# Mean nearest-neighbour distance of Ga4SbAs3 (R3m) as a function of biaxial strain in the (0001) plane

The aim is to find the biaxial strain in the (0001) plane at which the mean nearest-neighbour distance of Ga4SbAs3 (R3m) reaches 2.459 Å, within 0.002 Å. This is determined by calculations with PET-OMAD-S in UPET 0.3.1. Runs are restricted to the settings -2.4, -1.6, -0.8 and 0 %.

Starting at -2.4 %, the calculation gives 2.453 Å.

At this stage the result was too low. It is known that stretching a crystal usually moves its atoms apart. Accordingly, the search moved to -1.6 %, where the calculated value was 2.462 Å. No setting was found. The results for -2.4 % and -1.6 % enclose the target of 2.459 Å without either lying within the tolerance. A straight line between them meets the target at about -1.87 %. Of the two, -1.6 % gives the nearer value, 2.462 Å.